At which shear strain between [001] and [010] does the mean nearest-neighbour distance of W2MoSi6 (C222) come to 2.556 Å, within 0.001 Å? The following runs with PBEsol in VASP 6.6.1 settle this. The available settings are 0, +1.5, +3 and +4.5 %. Calculations at any other setting cannot be requested.

The first run, at +3 %, gives 2.545 Å. The value is too low. With only one run we cannot tell the direction, so we try 0 % next and get 2.556 Å. Since this is close enough to 2.556 Å, within the tolerance, no further runs are needed. The search took two runs in total.